Among 12 crystals that contain aluminium, one with a bulk modulus of 83 GPa, within 4 GPa, is sought. Calculations with MACE-MPA-0+D3(BJ) in MACE are run one candidate at a time. Earlier calculations report the formation energy for all candidates. The values are collected in the following table.

\begin{tabular}{lr}
\hline
candidate & formation energy (eV/atom) \\
\hline
Al2CdSiO6 (P-3m1) & -2.41 \\
Al4GaAs5 (I-4) & -0.40 \\
ScAlInN3 (P3m1) & -1.06 \\
Al3Ga3SbAs3P2 (P31m) & -0.37 \\
YAl2InO6 (Cm) & -2.96 \\
ZnAlInO4 (Imma) & -2.21 \\
AlInS3 (R32) & -0.88 \\
AlGaBi2O6 (R-3) & -2.02 \\
AlGaCu2O4 (R-3m) & -1.85 \\
Al3In3Sb3As2P (Cm) & -0.16 \\
YAlGa2O6 (R3) & -2.73 \\
LiMg2AlSe4 (I-42m) & -1.18 \\
\hline
\end{tabular}

For crystals that contain aluminium, earlier results link the formation energy and the bulk modulus. A higher formation energy mostly means a lower bulk modulus. The choice of candidates follows this rule. For ScAlInN3, the first candidate, the calculated bulk modulus is 221 GPa. This is too high, so the next candidate has a higher formation energy: Al3In3Sb3As2P, with -0.16 eV/atom. It gives 59 GPa. By a linear estimate, the target needs a formation energy of about -0.29 eV/atom. Among the remaining crystals, Al3Ga3SbAs3P2 is closest at -0.37 eV/atom. Its result is 82 GPa. This crystal is the one we looked for. The search ends here.